**Searching crystals of space group Pm for a set density**

The task was to find, among 13 crystals of space group Pm, one whose density was 4.8 g/cm³ within 0.2 g/cm³. Candidates were calculated one at a time with AM05 in SIESTA.

Below is the mean atomic mass of each candidate, which was known before the search.

| candidate | mean atomic mass (u) |
|---|---|
| Si4GeSn3 | 67.64 |
| Mg4Te2SeS | 57.93 |
| VSbO5 | 36.10 |
| AlGa7Sb4As4 | 81.36 |
| Rb2PNO6 | 31.19 |
| CoNi3SiGe3 | 60.12 |
| AlGa2InSbP3 | 61.99 |
| BaSrZrTiO6 | 46.00 |
| MgZnCd2As2I2 | 89.77 |
| Ga4SbAsP2 | 67.19 |
| CoPt3SiGe3 | 111.27 |
| CsRbP2H4O8 | 25.77 |
| CoPd3SiGe3 | 78.02 |

Among crystals of space group Pm, earlier results had shown that the density was mostly higher where the mean atomic mass was higher. We used this to pick candidates.

For the first candidate, Rb2PNO6, the density came out as 2.6 g/cm³.

The result was below the target, so BaSrZrTiO6 came next, at a higher mean atomic mass of 46.00 u. It gave 5.7 g/cm³.

A straight line through the last two results put the target at a mean atomic mass of about 41.70 u. Of those left, VSbO5 came nearest, at 36.10 u, and gave 4.7 g/cm³.

The target of 4.8 g/cm³ was met by VSbO5, which gave 4.7 g/cm³.